Searching among crystals that contain chlorine for a given effective electron mass

Among 12 crystals that contain chlorine, which one has an effective electron mass equal to 0.18 mₑ, to within 0.02 mₑ? We answer this by calculating the effective electron mass of candidates in turn, using PBEsol in VASP.

For each candidate the minimum direct gap has been calculated before, and the values are listed in the table.

| candidate | minimum direct gap (eV) |
|---|---|
| In2BrCl (Amm2) | 1.07 |
| CsSrCl3 (Cm) | 5.15 |
| MgAg6Cl8 (Fm-3m) | 0.98 |
| Cs4ZnHgCl8 (Pm) | 3.11 |
| NaCdCl3 (cubic perovskite) | 2.62 |
| Y3ClO4 (P4/mmm) | 2.03 |
| BaPbC2S2N2Cl2 (Pm) | 2.93 |
| Cu2BrCl (Pmc2_1) | 0.54 |
| Na6Se2ClO8F (Fm-3m) | 3.82 |
| Cs2HgCl4 (P2_1) | 2.93 |
| NaYBr2Cl2 (R3m) | 3.78 |
| Na2ScH4ClO4 (P4/nmm) | 4.47 |

For crystals that contain chlorine, earlier results indicate that the effective electron mass is mostly larger where the minimum direct gap is larger. We let this steer the search. Starting with Y3ClO4, the calculation gives 0.50 mₑ. To bring the value down, we move to MgAg6Cl8, whose minimum direct gap of 0.98 eV is smaller. Its result is 0.28 mₑ. Too high, so a smaller minimum direct gap is wanted. We take Cu2BrCl (0.54 eV), which yields 0.17 mₑ. That matches the target of 0.18 mₑ, so this crystal is the one sought.